This search looks for the share of Al replaced by Ti that gives Al2O3 (R-3c) a mean nearest-neighbour distance of 1.933 Å ± 0.007 Å. The runs are made with PBEsol in the unnamed plane-wave code. Results can be obtained at 0, 25, 50, 75 and 100 % only.

At 25 %, the first calculation gives 1.880 Å.
The result is too low, and one run cannot show the direction. So the next run is at 75 %, which gives 1.937 Å.
This lies within the tolerance. The search ends after two runs.